For Ge11Sn5 (Pm), the share of Sn replaced by Si is sought at which the lattice parameter c comes to 13.81 Å, with a tolerance of 0.04 Å. Each run uses r2SCAN+rVV10 as implemented in VASP 6.6.1. The available runs are restricted to the settings 0, 40, 60, 80 and 100 %.

At 80 %, the first run yields 13.13 Å. As the value is too low and its dependence on the setting is not yet known, the next run is placed at 40 %. It gives 13.47 Å. Moving further in the same direction, to 0 %, gives 13.80 Å, since the previous step was insufficient. With this result the target of 13.81 Å is met within the tolerance, and the search ends.